### Using the biaxial strain in the (0001) plane to bring the volume per atom of MgZn5O6 (P3m1) to a chosen value

We used LAMMPS with rigid-ion Morse to work out which biaxial strain in the (0001) plane gave MgZn5O6 (P3m1) a volume per atom of 11.756 Å³, allowing 0.006 Å³ either way. Only the settings -1, 0, +1 and +2 % are admissible for the calculations.

At 0 %, the starting point, the calculation gave 11.699 Å³.
At this point the value was too low. We knew that stretching a crystal usually gives it more volume, so we moved to +1 %, which gave 11.756 Å³.
So +1 % did it, with 11.756 Å³.